This section describes a search among 12 crystals of three elements for a volume per atom of 34.83 Å³, with a tolerance of 0.90 Å³. Calculations are performed with PBE in VASP, one candidate at a time.

Before the search, the mean atomic mass of each candidate is already available, as shown in the following table.

\begin{tabular}{lr}
\hline
candidate & mean atomic mass (u) \\
\hline
Pr3MnSi2 (Pnma) & 89 \\
Na2Hf2O5 (P4/mmm) & 54 \\
ZrHfN2 (Pmmn) & 74 \\
HfNbN2 (P3m1) & 75 \\
Ti2MoN3 (I4/mmm) & 39 \\
Pb2TeSe (P3m1) & 155 \\
CsSn4As3 (P4/mmm) & 104 \\
Ta4Mn9Co3 (P-6m2) & 87 \\
V3Fe2Ir (Pmma) & 76 \\
Sc7GaN8 (P2/m) & 31 \\
VCrS4 (I-4) & 39 \\
Ga2SbP (Pmn2\_1) & 73 \\
\hline
\end{tabular}

Earlier results for crystals of three elements show that those with a higher mean atomic mass mostly have a larger volume per atom. This is used to guide the choice of candidates. As the first candidate, Pr3MnSi2 is calculated, and its volume per atom comes out as 25.29 Å³. The last result falls short of the target. A candidate with a higher mean atomic mass is therefore calculated: CsSn4As3 (104 u), which yields 34.20 Å³. The search ends here, since this crystal reaches the target of 34.83 Å³ within the tolerance after two runs.